### Adjusting pressure to set the band gap of Al2GaBN4 (Pm)

Target: a band gap of 3.360 eV (tolerance 0.020 eV) for Al2GaBN4 (Pm), adjusted through the pressure. Method: PBE, the unnamed code. The computed settings are restricted to 0, 3, 6 and 12 GPa.

The search starts at 0 GPa, with a result of 3.182 eV. An end setting was used first and its value is too low. Only one side is left to search, and 6 GPa comes next, with 3.373 eV. The result agrees with the target of 3.360 eV within the tolerance, so no further runs were made. Exactly 3.360 eV is expected at about 5.59 GPa, as interpolated between the runs.